Which of 14 crystals that contain potassium has a minimum direct gap of 2.84 eV, within 0.10 eV? The minimum direct gap is calculated for one candidate at a time with HSE06 in VASP. The calculations start from structures that had been relaxed with PBEsol. The following table gives the mean atomic mass, which is known for all candidates.

```
candidate          mean atomic mass (u)
KTlPb2I6 (P4/mmm)                141.93
KCaCO3F (P-6m2)                   22.60
K2TaNbO6 (Amm2)                   44.80
K3LiCr2O8 (P-3m1)                 25.44
KYTe2 (R-3m)                      95.80
KLaTi2O6 (Pmm2)                   36.97
K2PdC2 (P-3m1)                    41.73
KLaTe2 (R-3m)                    108.30
KLiSe (P4/nmm)                    41.67
KCuH2O2 (Pm)                      22.78
K4TiSe4 (P-43m)                   57.79
K2Li8TaNbO10 (P1)                 25.80
K2TaNbO6 (Fm-3m)                  44.80
K2TaPO6 (Fm-3m)                   38.61
```

For crystals that contain potassium, earlier results indicate that the minimum direct gap is mostly smaller when the mean atomic mass is higher. The search makes use of this.

Starting with K4TiSe4, we obtain a minimum direct gap of 3.25 eV. The result lies above the target. Moving to a higher mean atomic mass, we calculate KYTe2 (mean atomic mass 95.80 u) and find 3.04 eV. From the last two results, a linear estimate suggests a mean atomic mass of about 132.00 u. We therefore calculate KTlPb2I6, whose mean atomic mass of 141.93 u is the closest left, and obtain 1.95 eV. The last two results define a straight line that reaches the target at a mean atomic mass of about 104.26 u. The nearest candidate still available is KLaTe2, with 108.30 u, and its result is 2.84 eV. With this result, the crystal sought has been found, after four runs in total.